Among 11 crystals that contain scandium, one with a maximum zone-centre phonon frequency without LO shift of 656.5 cm⁻¹ within 10.0 cm⁻¹ is sought. Each candidate is calculated separately using MACE-MPA-0 in MACE.

For each candidate, the bulk modulus is already known from earlier calculations and is shown in the table.

| candidate | structure | bulk modulus (GPa) |
|---|---|---|
| Sc2TeO2 | I4/mmm | 83 |
| Sc2TaNbO8 | Pnc2 | 186 |
| LaScO3 | C2/c | 140 |
| HoScSb2 | R-3m | 64 |
| Sc2ZrO5 | Cmc2_1 | 152 |
| Sc5Al3N8 | P-6m2 | 170 |
| YScIn2O6 | R3 | 151 |
| Y2ScInN4 | R-3m | 167 |
| ScTi2FeO6 | R3 | 162 |
| ScInCdO4 | R3m | 128 |
| ScAl4Ga3N8 | Cm | 166 |

For crystals that contain scandium, earlier results indicate that the maximum zone-centre phonon frequency without LO shift is mostly higher when the bulk modulus is higher. This rule guided the next choice. The search begins with Sc2TeO2, which gives 529.2 cm⁻¹. Too low a value calls for a higher bulk modulus. The next candidate, LaScO3 with 140 GPa, gives 661.7 cm⁻¹. The search ends here, as this crystal fits the target. In total, two runs were made.